The aim is a volume per atom of 11.362 Å³ for Co (fcc), within 0.100 Å³, and the share of Co replaced by Ru needed for it is determined by calculation (PBE, VASP 6.6.1). For this question, results can be obtained at 0, 25, 50, 75 and 100 % only.

A first run was made at 50 %, giving 12.200 Å³.
The result is too high. Since one run does not show which way to go, a second run was made at 0 %, giving 10.869 Å³.
A straight line through the last two runs reaches the target at about 19 %. The nearest available setting, 25 %, was run next and gave 11.428 Å³.
As the target is reached within the tolerance, the search is stopped. Three runs were made in all.

The runs reported so far are collected in the following table, in the order in which they were made.

| share replaced (%) | volume per atom (Å³) |
|---|---|
| 50 | 12.200 |
| 0 | 10.869 |
| 25 | 11.428 |